### Search among point defects in crystals that contain oxygen for a target change in volume per atom

The question was which of 13 point defects in crystals that contain oxygen has a change in volume per atom of 0.976 %, within 0.200 %. We calculated the change in volume per atom for one candidate at a time with PBEsol in VASP 6.6.1.

Earlier calculations had given the distance to the site's neighbours for every candidate, as shown in the following table.

<table>
<tr><th>candidate</th><th>crystal structure</th><th>defect</th><th>mean distance to neighbours (Å)</th></tr>
<tr><td>GaInO3</td><td>R3c</td><td>Al-doped, cell of 40 atoms</td><td>1.96</td></tr>
<tr><td>ZrO2</td><td>P4_2/nmc</td><td>6.25% Ag</td><td>2.07</td></tr>
<tr><td>CoPtO2</td><td>R-3m</td><td>Ag-doped, cell of 28 atoms</td><td>2.10</td></tr>
<tr><td>SrSnCO</td><td>P3m1</td><td>Cl-doped, cell of 36 atoms</td><td>2.72</td></tr>
<tr><td>BiFeO3</td><td>R3c</td><td>Sn-doped, cell of 30 atoms</td><td>2.14</td></tr>
<tr><td>YNbO4</td><td>P2/c</td><td>Ti-doped, cell of 24 atoms</td><td>1.88</td></tr>
<tr><td>Zr3GeO8</td><td>I-42m</td><td>S-doped, cell of 24 atoms</td><td>2.48</td></tr>
<tr><td>LiTaO3</td><td>R3c</td><td>25% Ga</td><td>1.97</td></tr>
<tr><td>LaAuO2</td><td>R-3m</td><td>25% Ni</td><td>1.78</td></tr>
<tr><td>ZrHf3O8</td><td>I-42m</td><td>Bi-doped, cell of 24 atoms</td><td>2.20</td></tr>
<tr><td>MgRh2O4</td><td>spinel</td><td>Sb-doped, cell of 28 atoms</td><td>2.15</td></tr>
<tr><td>CdSnO3</td><td>Pnma</td><td>Ga-doped, cell of 40 atoms</td><td>2.47</td></tr>
<tr><td>InCuO2</td><td>R-3m</td><td>N-doped, cell of 28 atoms</td><td>1.79</td></tr>
</table>

We used a trend from earlier results for point defects in crystals that contain oxygen: those with a larger distance to the site's neighbours mostly have a larger change in volume per atom.

We started with Ag-doped CoPtO2, which gave 3.704 %.

The value was above the target. We moved to a smaller distance to the site's neighbours and took N-doped InCuO2 (1.79 Å), which gave 0.232 %.

The last two results, on a straight line, pointed to a distance to the site's neighbours of about 1.86 Å. Among those left, Ti-doped YNbO4 (1.88 Å) was nearest. Its result was -0.776 %.

The result for Ti-doped YNbO4 moved away from the target, against the rule of thumb, so the distance to the site's neighbours was not all that counted. The search went on. Since the result was too low, we chose ZrO2 with 6.25% Ag, with a larger distance to the site's neighbours (2.07 Å). Its result was 0.862 %.

That matched the target of 0.976 %, and no further crystals were checked.